Screening crystals of space group Cmmm that contain oxygen for a target mean nearest-neighbour distance

Search among 12 crystals of space group Cmmm that contain oxygen for a mean nearest-neighbour distance of 1.9291 Å (tolerance 0.0200 Å). Each candidate run separately, PBE in SIESTA. Known mean atomic mass for all candidates:

```
candidate    mean atomic mass (u)
Ba3ZrNb2O9                  55.53
Cr2MoO9                     28.66
TaNbO4                      56.31
SrLi2TaNbO7                 40.61
NbPO4                       31.31
NbWO4                       56.79
VRuO4                       36.00
Ir2RuWO8                    66.45
VWO4                        49.80
ZnGe3O4                     43.41
HfVO4                       48.90
NbAlO4                      30.65
```

For crystals of space group Cmmm that contain oxygen, earlier results give a trend: where the mean atomic mass is higher, the mean nearest-neighbour distance is mostly larger. The choice of candidates follows this.

The first candidate, Cr2MoO9, gives 1.8218 Å. To bring the result up, VRuO4 is calculated next, with a higher mean atomic mass of 36.00 u. It gives 1.9194 Å. Accepted as the crystal looked for. Total: two runs.